Uniaxial stress of MnFe2Ni7Pd2 (Pmm2) as a function of strain along [010] under uniaxial stress

MnFe2Ni7Pd2 (Pmm2): vary strain along [010] under uniaxial stress until the uniaxial stress is 1.268 GPa (tolerance 0.200 GPa). Calculated with PBE using VASP 6.6.1. Runs are available only at -1.6, -0.8, +0.8 and +1.6 %.

The first calculation, at -1.6 %, gives -2.291 GPa. -0.8 % was chosen next because more stretching needs more tensile stress and the value so far is too low. It gives -1.180 GPa. Estimate by straight line: +0.96 %. Next run at +0.8 %: 1.254 GPa. This is within the tolerance around the target of 1.268 GPa, so the search ends here after three runs.